### Worked example: tuning the density of ZrN (NiAs type) through the strain along [0001] under uniaxial stress

Suppose we need ZrN (NiAs type) with a density of 7.393 g/cm³, within 0.005 g/cm³. Which strain along [0001] under uniaxial stress achieves this? Calculations with PBEsol in Quantum ESPRESSO will tell. Calculations are available only at the following settings: -1, -0.5, 0, +0.5 and +1 %.

A first calculation at 0 % returns 7.418 g/cm³. So far the result is too high. We know that stretching a crystal usually lowers its density. Following that, the next run uses +1 % and yields 7.374 g/cm³.

Drawing a straight line through the last two points gives an estimate of about +0.57 %. We run the nearest setting, +0.5 %, and get 7.396 g/cm³. That value lies close enough to the target of 7.393 g/cm³, and the search stops after three runs.